Which of 11 crystals that contain aluminium reaches a Young's modulus of 91.3 GPa within 6.0 GPa? I address this with PET-OMat-S calculations in UPET, one candidate after another. Earlier calculations give the volume per atom for each candidate, as summarised below.

```
candidate            volume per atom (Å³)
ThAl8Cu4 (I4/mmm)                    15.7
ScAlB4 (Pmmm)                         9.2
Al4CdAs4S (R3m)                      24.0
AlGa4In3N8 (Pm)                      13.1
ScAlGa4In2As8 (Pm)                   25.9
AlInCoNi (I4/mmm)                    13.7
Al3Co2Ni2 (R-3m)                     12.4
Al2GaInSb4 (I-42m)                   31.6
Al4SbAs2P (Cm)                       24.4
AlInB2Sb4 (Cm)                       25.3
Al3GaIn2Sb2As4 (Cm)                  27.6
```

Among crystals that contain aluminium, a larger volume per atom has mostly gone with a lower Young's modulus in earlier results, and I rely on this to choose among the candidates.

Al3Co2Ni2 is calculated first and gives 164.0 GPa. Too high. A crystal with a larger volume per atom comes next, namely ThAl8Cu4 at 15.7 Å³, which gives 135.4 GPa. With the result above the target, I move to Al4CdAs4S, whose volume per atom of 24.0 Å³ is larger. The calculation gives 87.9 GPa. This crystal is the one sought, as its value is close enough to 91.3 GPa to meet the tolerance.